ZrAl3 (I4/mmm) with the pressure varied to match a required density

The exercise asked at which pressure the density of ZrAl3 (I4/mmm) reached 4.668 g/cm³, within 0.020 g/cm³. Calculations with LDA in CP2K 2026.2 were used to answer it. Only 0, 5, 10 and 15 GPa were open to calculation, so the answer had to be chosen from among these values.

At 0 GPa, the first calculation gave 4.324 g/cm³. At this stage the value was too low. It is known that pressure raises the density. The search therefore continued with 5 GPa, and the result was 4.506 g/cm³. The linear estimate from the last two runs was about 9.5 GPa. The closest setting available was 10 GPa, and it gave 4.669 g/cm³. The value was within the tolerance of the target, which ended the search.